This entry records a search among 13 crystals that contain antimony for one with a band gap of 2.771 eV, within 0.080 eV. Candidates are calculated one after another with PBE, using VASP 6.6.1. Previously calculated values of the formation energy are as follows for each candidate.

| candidate | formation energy (eV/atom) |
|---|---|
| In4SbN3 (P3m1) | 0.1781 |
| AlGa6Sb7 (R3m) | -0.1609 |
| Na4TaSb3O12 (P-1) | -1.8385 |
| In5Sb2As3 (R3m) | -0.1706 |
| SiSbAsO7 (P6_3) | -1.4975 |
| Al12SbAs9P2 (Pm) | -0.4701 |
| Al8In2Sb4AsP5 (Cm) | -0.3170 |
| ScPb2SbO6 (Imm2) | -1.8695 |
| BaSrPt2Sb6 (Amm2) | -0.5298 |
| InCu9SnSb (P4mm) | 0.0554 |
| YFe2Sb2 (I4/mmm) | -0.2157 |
| CsKAgSbCl6 (F-43m) | -1.2845 |
| AlGa2Sb3 (Cc) | -0.1606 |

Candidates are picked using a trend seen in earlier results for crystals that contain antimony, where a higher formation energy mostly goes with a smaller band gap.

1. The first calculation, for In4SbN3, gives a band gap of 0.000 eV.
2. As the result is too low, the search moves to a lower formation energy, choosing ScPb2SbO6 (-1.8695 eV/atom). This gives 2.802 eV.

The search is complete after two runs, as this is the crystal sought.